The question here is which of 9 crystals with the zinc-blende structure has an effective electron mass of 0.348 mₑ, within 0.010 mₑ. We calculate the effective electron mass for one candidate at a time with GLLB-SC in GPAW. We relaxed the structures with HSE06 first and then ran the calculations on them.

For each candidate, the band gap is already known from earlier calculations:

| candidate | band gap (eV) |
|---|---|
| InP | 1.387 |
| MgSe | 4.986 |
| SiC | 2.495 |
| BeSe | 4.199 |
| ZnTe | 1.866 |
| BeTe | 3.107 |
| GaN | 3.005 |
| CdSe | 1.377 |
| GeC | 2.656 |

Earlier results for crystals with the zinc-blende structure show that those with a larger band gap mostly have a larger effective electron mass. We use that to pick the next candidate. Our first calculation is for GaN. The result is 0.180 mₑ. The result is below the target, so we move to a larger band gap and try BeSe, at 4.199 eV. It gives 0.352 mₑ. The result falls inside the tolerance, so this crystal is the one we were after.